# The lattice parameter b of La2GeI2 (C2/m) as a function of share of La replaced by Y

The question for La2GeI2 (C2/m) is at which share of La replaced by Y its lattice parameter b reaches 4.3803 Å, within 0.0100 Å. We answer it with PBE+D3(BJ) calculations in the unnamed plane-wave code. It is worth keeping in mind that the runs are limited to a fixed set of settings, namely 0, 25, 50, 75 and 100 %.

The search begins at 50 %, where the value is 4.3187 Å.

Too low, then. To learn which way to go, a second run is made at 0 %, and it gives 4.4492 Å.

Drawing a straight line through the last two results, we expect the target near 26 %. We run the closest available setting, 25 %, and obtain 4.3847 Å.

Since this lies within the tolerance, no further runs are needed. In total the search took three runs.